For AlGaIn2S6 (P-6m2), the question was at which pressure its change in volume per atom would equal −1.246 %, within 0.090 %. It was answered with PET-OMat-S+D3(BJ) calculations run in UPET. Only 0.5, 1, 1.5 and 2 GPa were available as settings for the runs.

A first run was made at 2 GPa, giving −2.333 %. The value from the first run, made at the edge of the available settings, was too low. This left settings on one side only. 1 GPa came next and gave −1.205 %.

The result matched the target of −1.246 % within the tolerance, and no further runs were made. Exactly −1.246 % would have been reached at about 1.036 GPa, interpolating between the runs.